This section determines the strain along [001] under uniaxial stress at which the density of BaZr2PbO6 (P4/mmm) reaches 7.173 g/cm³, within 0.007 g/cm³. The answer is obtained from PBEsol calculations in Quantum ESPRESSO 7.5. The available runs are restricted to the settings -1.6, -0.8, 0, +0.8 and +1.6 %.

Starting at −1.6 %, the calculation returns 7.234 g/cm³. As the current value is too high and stretching a crystal usually lowers its density, the search moves to −0.8 %. The result there is 7.201 g/cm³. A straight line through the last two runs reaches the target at about −0.12 %. The nearest available setting is 0 %, which gives 7.168 g/cm³. This meets the target within the tolerance, and the search is concluded.